The task is to find, among 11 crystals of space group P3m1, a crystal whose shear modulus lies within 3 GPa of 104 GPa. Candidates are calculated one after the other with MACE-MPA-0 in MACE.

For each candidate, the volume per atom is already known from earlier calculations and is given below.

| candidate | volume per atom (Å³) |
|---|---|
| Cd3Hg3SeS5 | 27.34 |
| SiGe2Pb3 | 31.31 |
| CoNi2Pd | 12.25 |
| NbGaGeC | 17.00 |
| GaAlN2 | 11.20 |
| Ge3Sn2C | 22.68 |
| Si4Ge2SnC3 | 14.86 |
| CaHgSeO | 24.38 |
| CdZnS2 | 23.14 |
| Al2Ga2PN3 | 13.01 |
| CoPdPt | 14.34 |

Since earlier results for crystals of space group P3m1 show that those with a larger volume per atom mostly have a lower shear modulus, the volume per atom of each candidate offered a guide to where its shear modulus would lie.

CoPdPt is calculated first. Its shear modulus is 80 GPa. The result lies below the target. The next candidate therefore has a smaller volume per atom: CoNi2Pd, at 12.25 Å³, which gives 81 GPa. This is too low, so a crystal with a smaller volume per atom is next: GaAlN2, whose volume per atom is 11.20 Å³. It gives 105 GPa. This is the crystal sought, since its result meets the target of 104 GPa.